# Adjusting biaxial strain in the (001) plane to reach a chosen band gap in Si2GeO6 (C222)

The task was to determine at which biaxial strain in the (001) plane Si2GeO6 (C222) has a band gap of 4.144 eV to within 0.009 eV. I answered it with PBEsol runs in CP2K 2026.2. The crystal structures were relaxed beforehand with PBE. In this setup, runs are possible only at 0, +1, +2 and +3 %.

At 0 %, the first result was 4.330 eV. Because the first result was too high at the extreme setting, only one side of the range is left to search. I took +2 % next and obtained 4.220 eV. The linear estimate from the two latest runs is +3.4 %. Taking the nearest setting, +3 %, I obtained 4.146 eV. The result lies within the tolerance of the target, so no further runs are needed.